The aim is to set the pressure so that ZnCO3 (R-3c) reaches a volume per atom of 9.46 Å³, to within 0.04 Å³. Calculations with PBE in GPAW are used for this. Runs are only possible at 0, 2.5, 5 and 10 GPa.

At 5 GPa, the starting point, the value is 9.38 Å³. The result so far is too low. Physics gives a guide here: pressure lowers the volume per atom. Following it, we choose 0 GPa and obtain 9.77 Å³. The runs at 0 GPa and 5 GPa lie on either side of the target. A run at 2.5 GPa, in between, gives 9.57 Å³. We stop here with no setting found. Between the neighbours 2.5 GPa and 5 GPa, the results straddle 9.46 Å³. Neither is within the tolerance. 5 GPa is nearest, giving 9.38 Å³. A straight line through both results hits the target at around 3.9 GPa.